# Finding the biaxial strain in the (001) plane at which Ta3Nb2N5 (Amm2) reaches a target strain normal to the plane

Target: a strain normal to the plane of −0.44 % ± 0.05 % for Ta3Nb2N5 (Amm2). Runs with r2SCAN in the unnamed plane-wave code vary the biaxial strain in the (001) plane until the target is met. Runs are possible only at -1, -0.5, +0.5 and +1 %.

At −1 %, the first result is 0.55 %.
The current result is too high. It is known that a crystal that is stretched in a plane usually gets thinner across it. This points to −0.5 %, which gives 0.27 %.
A straight line through the last two results puts the target at roughly +0.77 %. At +1 %, the nearest setting available, the value is −0.54 %.
The target lies between the results at −0.5 % and +1 %, so the next run uses +0.5 %, between the two. It gives −0.27 %.
No setting reaches −0.44 % within the tolerance. +0.5 % and +1 % are neighbours, and their results bracket the target, but neither lies within the tolerance. The closest is +1 %, with −0.54 %. A straight line between the two results reaches −0.44 % at about +0.81 %.